At which biaxial strain in the (001) plane does the volume per atom of Sc2Al3InN6 (Amm2) come to 10.60 Å³, within 0.02 Å³? I used PBE calculations in VASP 6.6.1 to find out. Only the settings -2, -1, 0, +1 and +2 % are open to calculation here.

A first calculation at +2 % gives 10.67 Å³.

So far the value is too high. Since stretching a crystal usually gives it more volume, I moved to +1 %, which gives 10.55 Å³. No available setting meets the target. The results for the neighbouring settings +1 % and +2 % enclose 10.60 Å³, yet both fall outside the tolerance. I list +1 % as the closest, with 10.55 Å³, and linear interpolation between the two gives about +1.4 %.